ZrTi3O8 (C222): finding the biaxial strain in the (010) plane that gives a chosen band gap

At what biaxial strain in the (010) plane does the band gap of ZrTi3O8 (C222) reach 2.01 eV, within 0.01 eV? Calculations with PW91 in SIESTA answer this question. The calculations start from structures relaxed with another method, PBE. The settings open to calculation are 0, +0.8, +1.6 and +2.4 %.

The first run, at 0 %, gives 2.22 eV. With the first run at the edge of the range and its value too high, one side of the range is closed. The next run is at +1.6 %. Its value is 2.08 eV. By a linear estimate, the target lies at about +2.40 %. The closest setting we can use is +2.4 %, which gives 2.02 eV. The result of 2.02 eV at +2.4 % meets the target. In total, three runs were needed.